The question is which biaxial strain in the (0001) plane brings the mean nearest-neighbour distance of Cd2SeS (R3m) to 2.542 Å, with a tolerance of 0.001 Å. It is answered with Stillinger-Weber calculations in LAMMPS. The available settings are limited to -3, -2, -1 and 0 %.

The first run, at 0 %, gives 2.550 Å.

So far the result is too high. It is known that stretching a crystal usually moves its atoms apart. This points to -2 % as the next setting, and it gives 2.533 Å.

Fitting a straight line to the last two results puts the target near -0.9 %. The run is made at -1 %, the nearest available setting, giving 2.542 Å.

This is within the tolerance, and the search ends here.